Runs with SevenNet-0 in SevenNet are used to find the share of P replaced by As at which GaAlP2 (P-4m2) has a density of 3.8 g/cm³, to within 0.1 g/cm³. Calculations are available only at the following settings: 0, 25, 50, 75 and 100 %.

The search begins at 25 %, which gives 3.5 g/cm³.
This is too low, and one run does not show which way to move, so a second run is made at 50 %. It gives 3.8 g/cm³.
That is close enough to 3.8 g/cm³, and no further runs are made. In total two runs were needed.